# The film height of PtSn2Se4S2 (single layer) as a function of biaxial strain in its plane: locating the target

The question for PtSn2Se4S2 (single layer) is at which biaxial strain in its plane its film height reaches 3.19 Å, within 0.01 Å. We are answering it with SevenNet-l3i5 calculations in SevenNet 0.13.0. Only 0, +0.8, +1.6 and +3.2 % are open to us as settings for the runs.

At 0 %, the starting point, the result is 3.30 Å. A value that is too high from the very end of the range narrows things down to one side. Our next run therefore used +0.8 %, and it returned 3.27 Å. From the last two points, a straight line hits the target at roughly +2.93 %. The closest setting on offer is +3.2 %, with a result of 3.19 Å. That is within the tolerance, so the search ends here after three runs.